This section determines, by PBEsol calculations in the unnamed plane-wave code, the biaxial strain in the (0001) plane for which the minimum optical phonon frequency of LiNbO3 (R-3) is 166.59 cm⁻¹, within 0.70 cm⁻¹. The admissible settings for a run are limited to -2.4, -1.2, 0, +1.2 and +2.4 %.

The search begins at 0 %, where the result is 168.24 cm⁻¹.

This value is too high, and a single run does not show which way to go. A second run is therefore made at +2.4 %, giving 131.76 cm⁻¹.

The target lies between the results at 0 % and +2.4 %, so the next run is made at +1.2 %, between them. It gives 166.48 cm⁻¹.

This satisfies the tolerance. In total the search comprised three runs.

Interpolation between the runs places exactly 166.59 cm⁻¹ at about +1.12 %.